# Search over pressure for the volume per atom of Ca2TiSnO6 (P4/mmm)

Sought: the pressure that gives Ca2TiSnO6 (P4/mmm) a volume per atom of 11.903 Å³ ± 0.030 Å³. Method: r2SCAN. Program: VASP 6.6.1. Calculations are available only at 0, 3, 6, 9 and 12 GPa.

Run 1: 0 GPa, result 12.280 Å³.

It is known that pressure lowers the volume per atom. As the value so far is too high, the search continued with 6 GPa. The result was 11.908 Å³. The deviation from the target 11.903 Å³ is within the tolerance, so the search stops here.